MgGeN2 (P3m1): finding the biaxial strain in the (0001) plane for a given minimum direct gap

Problem: at which biaxial strain in the (0001) plane does the minimum direct gap of MgGeN2 (P3m1) reach 0.265 eV, to within 0.020 eV? This is answered by calculations with r2SCAN in VASP. We may carry out runs at 0, +1, +2 and +3 % and at no intermediate or additional settings.

We start at +1 % and obtain 0.488 eV.

The result is too high. To find the direction a second run is needed: at +2 % it gives 0.387 eV.

A linear estimate from the last two runs puts the target near +3.2 %. We take the closest setting, +3 %, and obtain 0.272 eV.

The result agrees with the target of 0.265 eV within the tolerance, so no further runs are needed.